Searching over the biaxial strain in the (001) plane for a wanted volume per atom in HfTiPb2O6 (Fm-3m)

The target for HfTiPb2O6 (Fm-3m) is a volume per atom of 13.30 Å³, within 0.03 Å³. The setting to find is the biaxial strain in the (001) plane, and r2SCAN calculations in VASP 6.6.1 are used for it. Calculations can be done at 0, +0.75, +1.5 and +2.25 % and at no other setting.

A first run at +1.5 % comes out at 13.22 Å³. We are too low at the moment. Since stretching a crystal usually gives it more volume, +2.25 % is the sensible next step. It comes out at 13.36 Å³. No available setting hits 13.30 Å³. It lies between the results of the neighbouring settings +1.5 % and +2.25 %, and both miss the tolerance. Closest is +2.25 % at 13.36 Å³. By linear interpolation, the target would be reached at about +1.93 %.